At which pressure would the Drude plasma energy of LaC2 (I4/mmm) come to 6.19 eV, within 0.02 eV? This was determined by PBEsol calculations in SIESTA. Calculations could be carried out only at 0, 4, 8 and 12 GPa.

Starting at 0 GPa, the calculated value was 5.88 eV. A value that was too low came from the first run, which had used the setting at the end of the range. The search therefore continued with 4 GPa on the only side left, and this run gave 6.02 eV. A linear estimate from the last two runs put the target at about 8.9 GPa, so the next run was made at the nearest available setting, 8 GPa. It gave 6.20 eV. This met the tolerance, and no further runs were needed. In total, three runs were made.